Calculations with SevenNet-l3i5 in SevenNet are used to identify which of 13 crystals of space group Immm reaches a maximum zone-centre phonon frequency without LO shift of 640.47 cm⁻¹, within 20.00 cm⁻¹. The candidates are treated one at a time. Previous calculations have established the volume per atom of all the candidates, which are summarised in the table below.

\begin{tabular}{lr}
\hline
candidate & volume per atom (Å³) \\
\hline
SiGe2SnO8 & 10.01 \\
GaSnBr5 & 35.31 \\
NiPt2Si6 & 15.26 \\
Mg5Zn2Se7 & 20.51 \\
Zr4HfO10 & 11.29 \\
GaSnF5 & 16.32 \\
ZrTi2V2N5 & 9.69 \\
CoMo3 & 14.68 \\
SiSnPb2O8 & 12.41 \\
Zr4GeO10 & 11.00 \\
Ta3CrO8 & 12.06 \\
GaSnCl5 & 29.37 \\
YCr2B6 & 9.20 \\
\hline
\end{tabular}

Earlier results for crystals of space group Immm show that those with a larger volume per atom mostly have a lower maximum zone-centre phonon frequency without LO shift, and this guides the choice among the candidates.

Beginning with Mg5Zn2Se7, the maximum zone-centre phonon frequency without LO shift is found to be 247.62 cm⁻¹.

With the value below the target, YCr2B6 is chosen for its smaller volume per atom of 9.20 Å³. Its result is 975.36 cm⁻¹.

Linear estimation gives a volume per atom of about 14.40 Å³ for the target. Among the candidates left, CoMo3 lies nearest at 14.68 Å³, and its result is 222.36 cm⁻¹.

The target should lie near a volume per atom of 11.64 Å³, by a straight line through the last two results. Zr4HfO10 has 11.29 Å³, the nearest value left. The calculation gives 635.64 cm⁻¹.

With this value close to 640.47 cm⁻¹, the search has found its crystal after four runs.